Which of 13 antimony-doped crystals has a change in volume per atom of 0.60 %, within 0.10 %? I calculated the change in volume per atom for one candidate at a time, using GFN1-xTB in tblite 0.8.0.

Below is the distance to the site's neighbours of each candidate, taken from earlier calculations.

```
candidate,crystal structure,defect,mean distance to neighbours (Å)
SiGe,Imm2,"Sb-doped, cell of 32 atoms",2.6435
C,diamond,"Sb-doped, cell of 54 atoms",1.8875
Si4Ge7Sn,P3m1,"Sb-doped, cell of 36 atoms",2.6719
Si4GeC5,P3m1,"Sb-doped, cell of 40 atoms",2.2163
SiC,P6_3mc,"Sb-doped, +1.2% biaxial strain in the (0001) plane, cell of 32 atoms",2.2048
Si3Ge,Amm2,"Sb-doped, +0.75% biaxial strain in the (11-20) plane, cell of 32 atoms",2.6186
Si6GeSn5,P3m1,"Sb-doped, cell of 36 atoms",2.6549
WMoSe2S2,P-6m2,"Sb-doped, cell of 24 atoms",2.7549
Si5GeSnC5,P3m1,"Sb-doped, cell of 36 atoms",2.3585
SiGe3Sn2,P3m1,"Sb-doped, cell of 36 atoms",2.7662
Si3Ge3C2,R3m,"Sb-doped, cell of 32 atoms",2.4962
Al5GaAs6,Pmm2,"Sb-doped, cell of 24 atoms",2.6062
AlAs,wurtzite,"Sb-doped, cell of 48 atoms",2.5719
```

In earlier results for antimony-doped crystals, the change in volume per atom was mostly smaller where the distance to the site's neighbours was larger. I took this as the guide for the search.

I started with Sb-doped WMoSe2S2. Its change in volume per atom comes out as -1.52 %. Since the value is too low, the next choice is Sb-doped Si3Ge3C2, whose distance to the site's neighbours is smaller at 2.4962 Å. The result is 1.37 %. The linear estimate from the last two results is a distance to the site's neighbours of about 2.5651 Å. The closest remaining candidate is Sb-doped AlAs, at 2.5719 Å, giving 0.61 %. This is the crystal in question. The search is finished after three runs.